Finding the share of As replaced by Sb for a target volume per atom in BAs (zinc blende)

The task is to find the share of As replaced by Sb that gives BAs (zinc blende) a volume per atom of 15.0 Å³. The result may differ from the target by 0.2 Å³. Each run uses PBE in VASP. Calculations are available only at 0, 25, 50, 75 and 100 %.

A first calculation at 50 % yields 16.1 Å³.

This value is too high. One run does not show which way to go. A second run is therefore made at 75 %. It gives 17.3 Å³.

The last two runs define a straight line. That line meets the target at about 27 %. The next run is at the nearest available setting, 25 %, and gives 15.0 Å³.

The result falls inside the tolerance. The search is complete.